The task was to find which of 11 films with (010) faces has an electron affinity of 3.56 eV, within 0.10 eV. The electron affinity was calculated for one candidate at a time with PBE in CP2K 2026.2. Structural relaxation had been done separately, with r2SCAN. The band gap of each candidate was already known from earlier calculations and is listed below.

\begin{tabular}{lrrr}
\hline
candidate & crystal structure & film & band gap (eV) \\
\hline
ZrGeO4(010) & Cmmm & 6.7 Å & 1.8 \\
BaCSNCl(010) & P2\_1/m & 7.0 Å & 3.8 \\
La3LuO6(010) & Cm & 3.8 Å & 2.7 \\
YGaIn2N4(010) & Cm & 5.4 Å & 0.6 \\
ScAlIn2N4(010) & Cm & 8.5 Å & 1.2 \\
OsP2(010) & Pnnm & 11.8 Å & 0.5 \\
KCSN(010) & Pbcm & 9.9 Å & 4.3 \\
NbVO5(010) & Cm & 5.5 Å & 1.8 \\
Ga2InAs3(010) & Cmc2\_1 & 3.5 Å & 1.7 \\
NaHO(010) & P2\_1/m & 5.1 Å & 2.4 \\
NbAlO4(010) & Pbcn & 16.9 Å & 2.6 \\
\hline
\end{tabular}

Earlier results for films with (010) faces showed that those with a larger band gap mostly had a smaller electron affinity. This trend was used to choose the next candidate. A first calculation for NaHO(010) returned 1.65 eV. With the result too low, the search moved to a smaller band gap: ScAlIn2N4(010) (1.2 eV), which gave 3.64 eV. The result met the target of 3.56 eV within the tolerance, so this was the crystal being sought.